### Finding the strain along [001] under uniaxial stress that gives TaNbO5 (Pm) a target transverse strain

The goal is a transverse strain of 0.476 %, within 0.090 %, for TaNbO5 (Pm), and the setting we vary is the strain along [001] under uniaxial stress. All runs use LDA in VASP. Because runs can only be done at -2, -1, +1 and +2 %, the question has to be settled at one of these settings.

Starting from -2 %, the result is 0.796 %. Our current value is too high. Physics points the way here: a crystal that is stretched in one direction usually shrinks across it. Following that, we moved to +1 % and obtained -0.415 %. A linear estimate based on the last two runs suggests about -1.2 %, so the next run is at -1 %, which comes out at 0.452 %. That is close enough to the target of 0.476 %, and no further runs are needed.

The runs discussed so far are summarised below, from first to last.

```
strain (%)  transverse strain (%)
-2                          0.796
1                          -0.415
-1                          0.452
```